Which pressure gives CeTi2Ga2Sb (P4mm) the wanted mean nearest-neighbour distance

For CeTi2Ga2Sb (P4mm), the pressure is sought that brings the mean nearest-neighbour distance to 2.7841 Å, within 0.0010 Å, using PBE calculations in VASP 6.6.1. Calculations are available only at 0, 0.5, 1 and 2 GPa.

The search starts at 1 GPa, which gives 2.7772 Å.

The current value is too low, and pressure usually brings the atoms closer together. This points to 0 GPa as the next setting. It gives 2.7899 Å.

The linear estimate from the last two runs is about 0.46 GPa. The closest setting available is 0.5 GPa, which gives 2.7835 Å.

The result lies close enough to 2.7841 Å, within the tolerance, and the search is complete.